A crystal with a volume per atom of 14.636 Å³ (tolerance 0.300 Å³) is sought among 10 crystals that contain molybdenum. Each candidate is calculated in turn, using r2SCAN+SOC in the unnamed code. For every candidate the mean atomic mass is known beforehand. It is given below.

```
candidate        mean atomic mass (u)
TiMoSi4 (F222)                  42.69
V2Mo (I4/mmm)                   65.94
ZrMo3CN3 (P3m1)                 54.14
W3Mo (Fm-3m)                   161.87
Hf2Mo (I4/mmm)                 150.98
NbMo3CN3 (P3m1)                 54.35
MoSiC2 (R3m)                    37.01
Nb2Mo (I4/mmm)                  93.92
TiMo3CN3 (P3m1)                 48.72
Ti2Mo (I4/mmm)                  63.89
```

Among crystals that contain molybdenum, earlier results indicate that a higher mean atomic mass mostly goes with a larger volume per atom. The choice of candidates was guided by this.

For V2Mo, taken first, the volume per atom is found to be 13.945 Å³. Too low. Next is Hf2Mo, whose mean atomic mass is higher (150.98 u). Result: 19.764 Å³. Above target, hence a candidate with a lower mean atomic mass: Nb2Mo (mean atomic mass 93.92 u) gives 17.119 Å³. End of search, target 14.636 Å³. The mean atomic mass of the wanted crystal is placed between 65.94 u and 93.92 u by the results so far and by the guiding rule. None of the remaining candidates has a mean atomic mass in this interval. Of the crystals computed, V2Mo came closest, with 13.945 Å³.